Among 11 crystals of space group P4mm that contain nitrogen, a crystal with a longitudinal speed of sound of 4.79 km/s, within 0.20 km/s, was sought. Candidates were calculated one after another using PBEsol in the unnamed code. Each candidate is listed below with its mean atomic mass, which was known before the search.

| candidate | mean atomic mass (u) |
|---|---|
| HfTaNb2N4 | 75.16 |
| ZrTaNb2N4 | 64.25 |
| Ti3VCN3 | 31.07 |
| Zr2TaWN2 | 95.88 |
| Nb2Si2CN | 44.67 |
| HfTi2MoN4 | 53.28 |
| HfTi3CN3 | 47.02 |
| Ta2SeSN2 | 83.49 |
| TiTaNb2N4 | 58.83 |
| Ti3NbCN3 | 36.32 |
| Nb2Cr2CN | 52.64 |

In earlier results for crystals of space group P4mm that contain nitrogen, a lower longitudinal speed of sound was mostly found where the mean atomic mass was higher. This trend guided the search.

The first calculation, for Ti3NbCN3, gave 9.55 km/s.

To bring the value down toward the target, Zr2TaWN2 was taken next for its higher mean atomic mass of 95.88 u. The result was 4.85 km/s.

This crystal met the tolerance, and the search ended with it. In total, two runs were made.